Selection from crystals that contain copper by band gap

Among 10 crystals that contain copper, one with a band gap of 2.778 eV to within 0.050 eV was sought. Candidates were calculated one at a time with SCAN0 in VASP. Prior to computing the properties, each structure was relaxed with HSE06. The mean atomic mass is already known for every candidate and is listed below.

```
candidate          mean atomic mass (u)
Al2CuAgTe4 (P1)                   91.97
GaCd2CuS4 (I-42m)                 60.79
ZnCuAgSiSe4 (I-4)                 72.60
CdCu2GeS4 (P1)                    55.05
GaCuS2 (I-42d)                    49.35
CdCu2GeS4 (Aem2)                  55.05
MgCuAgSiSe4 (I-4)                 67.46
CdCu2GeS4 (I-4)                   55.05
CuAgHgSiSe4 (I-4)                 89.50
CdCu2GeS4 (I-42m)                 55.05
```

Among crystals that contain copper, a higher mean atomic mass has mostly gone with a smaller band gap in earlier results, and the choice of candidates follows this trend.

First in line is GaCuS2, yielding 3.075 eV. The value lies above the target. The search therefore moves to GaCd2CuS4, whose mean atomic mass of 60.79 u is higher, and obtains 2.753 eV. Thus GaCd2CuS4 is the crystal sought, with 2.753 eV, found in two runs.